The volume per atom of crystals that contain phosphorus: a search for a given value

Which of 10 crystals that contain phosphorus has a volume per atom of 31.395 Å³, within 0.600 Å³, is examined here with PBEsol in VASP 6.6.1, the volume per atom being calculated for one candidate at a time.

For all candidates the mean atomic mass is available beforehand, as given below.

| candidate | mean atomic mass (u) |
|---|---|
| AsP (R3m) | 52.95 |
| Ga3InP4 (Pmm2) | 55.99 |
| RuP2 (Immm) | 54.34 |
| AlGaIn4Bi4P2 (C222) | 121.15 |
| CaAgPO4 (Cmcm) | 34.70 |
| BaSrFe4P3Br3 (Amm2) | 65.08 |
| Ga8As5P3 (P2) | 64.08 |
| CsPH2O4 (P2_1) | 28.74 |
| SrCa2P2O8 (R-3m) | 27.52 |
| In4As3P (P-43m) | 89.38 |

For crystals that contain phosphorus, it is known from earlier results that the volume per atom is mostly larger where the mean atomic mass is higher. This relation served as a guide in the search.

For CaAgPO4, the first crystal calculated, the volume per atom comes out as 12.687 Å³. The value is too low, and AlGaIn4Bi4P2, having a higher mean atomic mass of 121.15 u, is therefore examined. It gives 31.368 Å³. This crystal meets the target within the tolerance and is thus the one being looked for.